At which pressure does the basal-plane Drude plasma energy of CoPtO2 (R-3m) reach 5.605 eV, within 0.009 eV? This section answers the question with PBEsol calculations in VASP 6.6.1. Calculations are available only at 0, 1.5, 3, 4.5 and 6 GPa.

The first run, at 0 GPa, gives 5.536 eV.

A value that is too low at the extreme setting of the range leaves only one direction open. The search continued with 1.5 GPa and obtained 5.577 eV.

From a linear estimate through the last two points, the target lies at about 2.5 GPa. The next run therefore uses 3 GPa and gives 5.623 eV.

No available setting meets the tolerance. The results for 1.5 GPa and 3 GPa, which are neighbours, bracket the target of 5.605 eV without reaching it. Of the two, 3 GPa comes closest at 5.623 eV. Linear interpolation places the target at about 2.4 GPa.